## The biaxial strain in the (001) plane at which AlInAs2 (P-4m2) attains a given phonon-limited electron mobility at 300 K in the strained plane

The biaxial strain in the (001) plane is sought at which AlInAs2 (P-4m2) has a phonon-limited electron mobility at 300 K in the strained plane of 3484.62 cm²/(V s), within 20.00 cm²/(V s), using calculations with PBEsol in Quantum ESPRESSO 7.5. The mobility also draws on other calculations: HSE06 bands from VASP, and GGA electron–phonon couplings from Quantum ESPRESSO. Calculations are available only at -1, 0, +1 and +2 %.

The initial run at 0 % yields 3255.63 cm²/(V s). The value is too low, but one run cannot show the direction. A second run at -1 % gives 3144.88 cm²/(V s). Drawn through the last two runs, a straight line meets the target at about +2.1 %. The next run is at +2 %, the nearest setting, and gives 3488.60 cm²/(V s). The result meets the target of 3484.62 cm²/(V s) within the tolerance, so the search stops here.